Calculations with PBEsol in VASP were used to determine the biaxial strain in the (0001) plane at which the volume per atom of Al3Pd3PtGe (R3) reaches 14.735 Å³, within 0.020 Å³. No settings other than -0.8, 0, +0.8 and +1.6 % were considered in the calculations.

First, a run at 0 % is performed, giving 14.462 Å³. The next run used +1.6 %, which gave 14.724 Å³. This setting was chosen on the side indicated by physics, since stretching a crystal usually gives it more volume and the preceding value was too low. This value lies within the tolerance, so the search was concluded after two runs.